SiC (zinc blende): adjusting biaxial strain in the (001) plane to reach a set mean nearest-neighbour distance

At what biaxial strain in the (001) plane does SiC (zinc blende) have a mean nearest-neighbour distance of 1.878 Å, within 0.001 Å? PBE+D3 runs in GPAW are used to find out. At -3, -2, -1 and 0 % a run is possible, and at no other setting.

The first run, at -3 %, gives 1.870 Å. Current value: too low. It is known that stretching a crystal usually moves its atoms apart. Accordingly, -1 % comes next and gives 1.886 Å. Drawing a straight line through the last two results puts the target at about -2.0 %. The run at -2 %, the nearest setting, gives 1.878 Å. That is within the tolerance of the target, so the search ends.